The biaxial strain in the (0001) plane that gives RbFeCl3 (P6_3/mmc) a chosen in-plane stress

The target is an in-plane stress of 0.446 GPa for RbFeCl3 (P6_3/mmc), within 0.090 GPa. The setting to vary is biaxial strain in the (0001) plane. Each run uses r2SCAN in the unnamed code. The settings at which a calculation may be performed are restricted to -2, -1, +1 and +2 %.

At +2 %, the first run yields 0.757 GPa.

So far the result was too high. It is known that more stretching needs more tensile stress. That pointed to −1 % as the next setting. The run gave −0.470 GPa.

A straight line through the last two runs reaches the target at about +1.2 %. The nearest available setting is +1 %. It gives 0.406 GPa.

The value is close enough to the target. No further runs are needed.